Selection of a crystal with a target minimum direct gap from crystals that contain cadmium

Calculations with PBEsol in GPAW were performed for one candidate at a time, in order to identify among 11 crystals that contain cadmium one whose minimum direct gap is 2.0 eV, within 0.1 eV. Relaxation of the crystal structures had been carried out with PBE before these calculations. For all candidates, the mean atomic mass is known in advance, as listed below.

```
candidate   structure  mean atomic mass (u)
CdSiO3            R32                  37.7
MgZnCd2Se4        I-4                  78.8
HgCdTe2            P1                 142.1
HfCdO3            R32                  67.8
CdPbF4         P4/mmm                  65.9
Cd2SeS             Cm                  84.0
MgCd2Se3         P3m1                  81.0
CdPbTe2           R3m                 143.7
CdPbTe2        Pmn2_1                 143.7
MgCdSe2          P3m1                  73.7
Zn2CdS3          P3m1                  56.6
```

For crystals that contain cadmium, earlier results indicate that the minimum direct gap is mostly smaller where the mean atomic mass is higher. This was taken into account when the candidates were chosen.

The calculation for CdPbTe2 (R3m), taken first, gave 1.2 eV.

This result is too low, so a candidate with a lower mean atomic mass was taken next: Cd2SeS, with a mean atomic mass of 84.0 u. It gave 0.6 eV.

Contrary to expectation, the result for Cd2SeS lies further from the target, so the mean atomic mass alone is not decisive. Further candidates were then calculated. A crystal with a lower mean atomic mass was needed after this low value, and Zn2CdS3, at 56.6 u, was calculated, giving 1.2 eV.

Too low a result led to the choice of a crystal with a lower mean atomic mass, namely CdSiO3 (37.7 u), which yielded 2.0 eV.

Since the result corresponds to the target of 2.0 eV, this crystal was taken as the one sought.